Finding the strain along [100] under uniaxial stress that gives Sc2GaN3 (C2/m) the mean nearest-neighbour distance we want

We run VASP with PBE on Sc2GaN3 (C2/m) and change the strain along [100] under uniaxial stress until the mean nearest-neighbour distance lands on 2.1795 Å, within 0.0010 Å. Here the calculations cover -3, -2, -1 and 0 % and no other settings.

We begin with 0 %, which gives 2.1887 Å.

Right now we are too high. Here the physics helps: stretching a crystal usually moves its atoms apart. That points us to -1 %, which gives 2.1797 Å.

That is within the tolerance, so we stop here after two runs.